**Finding the biaxial strain in the (001) plane that gives Cs2AlGaS4 (C2) a chosen strain normal to the plane**

For Cs2AlGaS4 (C2), the strain normal to the plane should reach −0.918 %, within 0.090 %. The task is to find the biaxial strain in the (001) plane at which this happens. Each run is an MS2 calculation in GPAW 26.7.0. Results can be computed for -2.4, -1.2, +1.2 and +2.4 %, but not for any other setting.

The first run, at +1.2 %, gives −0.475 %. So far the result is too high. Since a crystal that is stretched in a plane usually gets thinner across it, the next setting should be +2.4 %. The run with +2.4 % gives −0.940 %. The target of −0.918 % is met within the tolerance. The search took two runs.